The question here is at which biaxial strain in the (0001) plane the volume per atom of CoNi2Si6 (P-3m1) reaches 12.192 Å³, within 0.040 Å³. We'll answer it with PBEsol calculations in Quantum ESPRESSO 7.5. The runs are limited to -4.5, -3, -1.5 and 0 %, with nothing in between.

We start at 0 % and get 12.721 Å³. The value so far is too high, and we know that stretching a crystal usually gives it more volume. That points us to -3 %, which gives 12.186 Å³.

This is close enough to 12.192 Å³, within the tolerance, so the search is done after two runs. For the record, interpolation between the runs puts exactly 12.192 Å³ at about -2.97 %.